To find which of 9 crystals that contain boron reaches a density of 2.8 g/cm³ (within 0.1 g/cm³), candidates were run one by one with PBE in the unnamed code.

Each candidate's mean atomic mass is available beforehand, as listed here.

```
candidate	mean atomic mass (u)
Si3B4 (Fm-3m)	18.21
B7Se (Pm-3m)	19.33
Al3BN2 (P3m1)	19.96
B2Te (Pn-3m)	49.74
Mg2B3 (P4_2/mcm)	16.21
BAs (WC type)	42.87
ZrTi2B3 (P-6m2)	36.56
Al3B2As5 (R3m)	47.72
Al3B2P (P6/mmm)	22.26
```

Earlier results for crystals that contain boron show that those with a higher mean atomic mass mostly have a higher density. This guides the choice of candidates. Run 1: Al3B2P, with 1.7 g/cm³. That is too low, so a crystal with a higher mean atomic mass is next: BAs, with a mean atomic mass of 42.87 u. It gives 2.8 g/cm³. That matches the target of 2.8 g/cm³, and the search ends after two runs.